Finding the biaxial strain in the (0001) plane at which MoN (NiAs type) attains a chosen mean nearest-neighbour distance

This section concerns the biaxial strain in the (0001) plane needed for the mean nearest-neighbour distance of MoN (NiAs type) to reach 2.173 Å, within a tolerance of 0.001 Å. I ran PBEsol calculations in Quantum ESPRESSO at successive settings. Calculations can be carried out only at the following settings: 0, +0.75, +1.5 and +2.25 %.

I began at 0 % and obtained 2.157 Å.

The value obtained so far was too low. Since stretching a crystal usually moves its atoms apart, I chose +1.5 % as the next setting, which gave 2.168 Å.

The last two runs, joined by a straight line, point to about +2.18 %. At +2.25 %, the closest available setting, I obtained 2.173 Å.

The result agrees with the target within the tolerance, and the search was complete after three runs.